Which of 10 crystals that contain germanium has a minimum direct gap of 5.74 eV, within 0.20 eV? The minimum direct gap is calculated with HSEsol in VASP, one candidate at a time. Relaxation of the crystal structures was done first, with PBEsol.

The mean atomic mass of the candidates, known in advance, is listed below.

| candidate | structure | mean atomic mass (u) |
|---|---|---|
| TiGeO3 | cubic perovskite | 33.7 |
| Si3GeO8 | Cmmm | 23.7 |
| SrMgGe | half-Heusler | 61.5 |
| SiGe | wurtzite | 50.4 |
| ZnGeO2 | Pmc2_1 | 42.5 |
| ZrPtGe | half-Heusler | 119.6 |
| Ge3TeSeS | Cm | 76.1 |
| Ge2SnTe3 | P-3m1 | 107.8 |
| BaMgGe | half-Heusler | 78.1 |
| SiGeO4 | P-42_1m | 27.5 |

For crystals that contain germanium, earlier results link a higher mean atomic mass to a smaller minimum direct gap in most cases. The choice of the next candidate follows this trend. The first candidate is TiGeO3, with a minimum direct gap of 3.12 eV. Too low, so the search moves to a lower mean atomic mass. The choice is Si3GeO8, with 23.7 u, which gives 5.75 eV. This crystal meets the target of 5.74 eV within the tolerance and is the one that was looked for.